## Adjustment of the strain along [001] under uniaxial stress for a chosen volume per atom of ZnNiCu2 (P4/mmm)

I searched for the strain along [001] under uniaxial stress at which the calculated volume per atom of ZnNiCu2 (P4/mmm) equals 11.31 Å³ within 0.01 Å³. All runs used PBEsol in SIESTA 5.4.2. Only a fixed set of settings could be run, namely -3, -1.5, 0, +1.5 and +3 %.

I began at -1.5 %, which gave 11.35 Å³.

It is known that stretching a crystal usually gives it more volume. Because the current value was too high, this pointed to -3 % as the next setting, and the run there gave 11.31 Å³. With this value inside the tolerance, I ended the search, having made two runs.